Which crystal fits? A target minimum direct gap among crystals of space group Pm

We search 13 crystals of space group Pm for a minimum direct gap of 2.9 eV, within 0.1 eV. Each candidate needs its own calculation. These use HSE06@PBE in GPAW. Before these calculations, all structures were relaxed with PBE. The table below lists the candidates with their known mean atomic mass.

```
candidate     mean atomic mass (u)
Y3Al3In2N8                    43.1
Li2H2SO                       10.7
ZrSi5N8                       24.6
GaTlTeS                      108.4
Si4GePbN8                     36.0
Al2In2CdHgO8                  51.8
Zn3PbTe2Se2                  102.1
Cd3PbTe2Se2                  119.7
AlGa3As2P2                    56.0
GaIn2BN4                      45.8
Sn2CN4                        43.6
Zn2CdSnO4                     53.2
Hg3PbTe2Se2                  152.8
```

Earlier results for crystals of space group Pm show a trend. Those with a higher mean atomic mass mostly have a smaller minimum direct gap. We use this to choose the next candidate. The first candidate is Y3Al3In2N8. Its minimum direct gap comes out as 2.3 eV. The last result is too low. We therefore try ZrSi5N8, whose mean atomic mass of 24.6 u is lower. This gives 4.1 eV. A straight line through the last two results puts the target at a mean atomic mass of about 36.9 u. Of the remaining candidates, Si4GePbN8 comes nearest, with 36.0 u. It gives 2.9 eV. The value agrees with 2.9 eV within the tolerance. So this crystal is the one we wanted.